Tuning the density of ReMo2S6 (P3m1) by biaxial strain in the (0001) plane

The aim is to find the biaxial strain in the (0001) plane that brings the density of ReMo2S6 (P3m1) to 6.36 g/cm³, to within 0.02 g/cm³. Calculations use PBE+D3(BJ) in VASP. Runs can only be done at -3, -1.5, 0, +1.5 and +3 %.

Starting at 0 %, the calculation yields 6.14 g/cm³. So far the result is too low. Given that stretching a crystal usually lowers its density, −3 % is the natural next step, and it gives 6.35 g/cm³. This lies within the tolerance of the target, so the search ends after two runs.